Objective: one of 11 crystals that contain strontium with a formation energy of -2.41 eV/atom, to within 0.10 eV/atom. Method: PBE in GPAW 26.7.0, one candidate per run. For each candidate, the volume per atom is available from earlier calculations and is given in the table below.

| candidate | structure | volume per atom (Å³) |
|---|---|---|
| K5Sr2Bi3 | I4/mmm | 44.9 |
| Sr2ScNbO6 | P4/mmm | 13.6 |
| Sr2TaVO6 | P4/mmm | 12.8 |
| SrAg2Au3 | Cmmm | 22.1 |
| Sr2HfPbO6 | Fm-3m | 14.9 |
| BaSrHf2O6 | Fm-3m | 14.7 |
| Sr2ZrGeO6 | C2/m | 12.7 |
| BaSrHfSnO6 | I-4 | 14.3 |
| SrCeO3 | P3m1 | 15.7 |
| SrRh2Ge2 | I4/mmm | 19.5 |
| BaSrAl7Ga | Cm | 22.9 |

Among crystals that contain strontium, previous calculations indicate that those with a larger volume per atom mostly have a higher formation energy, which is used to select the next candidate.

Starting with Sr2ZrGeO6, the formation energy is -2.77 eV/atom.

The result is too low. Next is a crystal with a larger volume per atom: Sr2HfPbO6, with 14.9 Å³. It gives -2.45 eV/atom.

The crystal therefore matches the target of -2.41 eV/atom within tolerance, after two runs.